## Selecting from crystals of space group I4/mmm by density

Which of 11 crystals of space group I4/mmm has a density of 11.005 g/cm³? A deviation of up to 0.200 g/cm³ is accepted. The density is computed with PBE in VASP, for one crystal after another. For all candidates, the mean atomic mass is known in advance. It is listed in the following table.

```
candidate	mean atomic mass (u)
CaCu2	55.7
KNi2Se2	62.9
CaAl2	31.3
ZrAl8	34.1
TmNi2Si2	68.5
Sr3Hf2O7	61.0
In2TeO2	77.8
Ti2TaNbAl4Ru8	80.4
VNi2	56.1
TaGe2	108.7
K2SeBr6	70.7
```

For crystals of space group I4/mmm, earlier results show a trend. Where the mean atomic mass is higher, the density is mostly higher. The choice of candidates follows this trend.

The first candidate is VNi2. Its density comes out as 7.999 g/cm³.

This result is too low. The next candidate therefore has a higher mean atomic mass. It is Ti2TaNbAl4Ru8, with a mean atomic mass of 80.4 u. Its result is 9.248 g/cm³.

The result lies below the target. The search moves to a higher mean atomic mass. The next candidate is TaGe2, with 108.7 u. It yields 10.966 g/cm³.

This value, 10.966 g/cm³ for TaGe2, lies within the tolerance. The search is complete after three runs.